**Searching films that contain tungsten for a wanted surface energy**

The question is which of 12 films that contain tungsten has a surface energy of 2.4 J/m², within 0.1 J/m². The surface energy is calculated with PBEsol in Quantum ESPRESSO 7.5, one candidate at a time. Earlier calculations already give the mean nearest-neighbour distance of every candidate. They are listed below.

\begin{tabular}{lrrr}
\hline
candidate & crystal structure & film & mean nearest-neighbour distance (Å) \\
\hline
Ti2NbW3C6(010) & C2/m & 13.8 Å & 2.1184 \\
WMoO4(100) & Cmmm & 10.5 Å & 1.9419 \\
HfTiW2O8(010) & Cmmm & 6.9 Å & 1.9368 \\
CoWP(010) & Pnma & 7.4 Å & 2.2750 \\
WSiC2(11-20) & R3m & 7.7 Å & 1.8868 \\
W2Mo5(001) & C2/m & 10.3 Å & 2.6086 \\
WO3(11-20) & P6/mmm & 4.9 Å & 1.8197 \\
TiW3(010) & Cmmm & 4.5 Å & 2.5719 \\
NiWO4(001) & P2/c & 9.8 Å & 1.8448 \\
TiWSi2(100) & Imm2 & 4.6 Å & 2.5187 \\
W3Mo2(110) & C2/m & 4.2 Å & 2.4687 \\
NiW3(111) & Cu3Au type & 11.2 Å & 2.6814 \\
\hline
\end{tabular}

The choice of candidates rests on earlier results for films that contain tungsten: those with a larger mean nearest-neighbour distance mostly have a higher surface energy. For HfTiW2O8(010), the first candidate, the result is 1.0 J/m². Too low. I moved to a larger mean nearest-neighbour distance with TiWSi2(100) (2.5187 Å), which gives 2.4 J/m². So this crystal is the one that was wanted, and no further candidates need to be checked.